Crystals that contain aluminium: selection by minimum direct gap

Among 10 crystals that contain aluminium, a crystal is sought whose minimum direct gap is 0.6 eV, within 0.1 eV. Each candidate is calculated in turn with PBE+D3, using Quantum ESPRESSO 7.5. The structures used were those relaxed previously with PBE, a separate method. Each candidate's mean atomic mass is known beforehand and given in the table.

\begin{tabular}{lrr}
\hline
candidate & structure & mean atomic mass (u) \\
\hline
Al3Sb2As & Imm2 & 66.56 \\
Al4In4SbAs7 & Pm & 75.84 \\
Al6GaSb7 & R3m & 77.42 \\
AlGaIn2AsP3 & Pmm2 & 61.77 \\
Al2O3 & R3m & 20.39 \\
AlInO3 & R3c & 37.96 \\
Al2O3 & Pna2\_1 & 20.39 \\
Al2GaInN4 & Pm & 36.82 \\
AlGaInP3 & Imm2 & 50.74 \\
AlGa2As3 & Imm2 & 65.20 \\
\hline
\end{tabular}

The choice is guided by earlier results for crystals that contain aluminium: in these, a higher mean atomic mass mostly accompanies a smaller minimum direct gap.

The calculation for AlGaIn2AsP3, the first candidate, gives a minimum direct gap of 0.8 eV. This is too high, so a crystal with a higher mean atomic mass is taken next: AlGa2As3, whose mean atomic mass is 65.20 u. It gives 0.6 eV. The crystal therefore meets the requirement, and the search stops after two runs.